At what pressure does HfSn2S6 (C2/m) have a volume per atom of 21.5 Å³, within 0.1 Å³? This is determined by calculation, using PBE+D3(BJ) in VASP 6.6.1. Runs are limited to 0, 1.5, 3, 4.5 and 6 GPa, and no intermediate settings are available.

A first calculation at 0 GPa yields 22.4 Å³. With the current result too high, the search moves to 3 GPa, because pressure lowers the volume per atom. The new value is 20.8 Å³. The last two runs, joined by a straight line, point to about 1.7 GPa. The run at 1.5 GPa, the nearest available, gives 21.5 Å³. This meets the target of 21.5 Å³ within tolerance. The search is complete after three runs.